We look for the biaxial strain in the (010) plane that gives ZrHfTi2N4 (Pmmm) a density of 8.104 g/cm³, within 0.020 g/cm³, using PBEsol calculations in SIESTA 5.4.2. The available runs cover -0.8, 0, +0.8 and +1.6 % and nothing in between.

At 0 %, the first calculation yields 8.211 g/cm³. It is known that stretching a crystal usually lowers its density. With the current value too high, the search moves to +1.6 % and obtains 7.997 g/cm³. A linear estimate from the last two results points to about +0.80 %. We run the nearest available setting, +0.8 %, and get 8.103 g/cm³. The run at +0.8 % gives 8.103 g/cm³, close enough to 8.104 g/cm³, and the search ends after three runs.